Searching antimony-doped crystals that contain sulfur for a given change in volume per atom

The goal is to find, among 10 antimony-doped crystals that contain sulfur, a crystal whose change in volume per atom is 0.9 % to within 0.2 %. The change in volume per atom was computed with CHGNet 0.3.0+D3(BJ) in the chgnet package, candidate by candidate. For each candidate, the distance to the site's neighbours is already available from earlier calculations:

| candidate | crystal structure | defect | mean distance to neighbours (Å) |
|---|---|---|---|
| WMoSe3S | P3m1 | Sb-doped, cell of 24 atoms | 2.7043 |
| Mo3TeSe4S | Cm | Sb-doped, cell of 27 atoms | 2.7357 |
| ZrHfSe2S2 | P3m1 | Sb-doped, cell of 24 atoms | 2.9030 |
| PtSn3S8 | C2/m | Sb-doped, cell of 24 atoms | 2.6555 |
| ZrSnSe2S2 | P3m1 | Sb-doped, cell of 24 atoms | 2.6816 |
| Mo2Se3S | P3m1 | Sb-doped, cell of 24 atoms | 2.7874 |
| SiSeS | P3m1 | Sb-doped, cell of 27 atoms | 2.5825 |
| Cd3HgSeS3 | P3m1 | Sb-doped, cell of 32 atoms | 2.6612 |
| Mo2TeSeS2 | P3m1 | Sb-doped, cell of 24 atoms | 2.7919 |
| W3MoSeS7 | P3m1 | Sb-doped, cell of 48 atoms | 2.8145 |

Among antimony-doped crystals that contain sulfur, the earlier data show distance to the site's neighbours and change in volume per atom mostly moving in opposite directions: a larger distance to the site's neighbours usually means a smaller change in volume per atom. The choice of candidates follows that.

First up: Sb-doped Mo2Se3S, with a change in volume per atom of −1.1 %.

Since the result is below the target, I picked a crystal with a smaller distance to the site's neighbours, Sb-doped ZrSnSe2S2 with 2.6816 Å, and got 0.6 %.

A straight-line fit to the last two points suggests a distance to the site's neighbours of about 2.6629 Å. That makes Sb-doped Cd3HgSeS3 (2.6612 Å) the best remaining pick, and it comes out at 1.0 %.

This crystal fits 0.9 %, which means the search is over after three runs.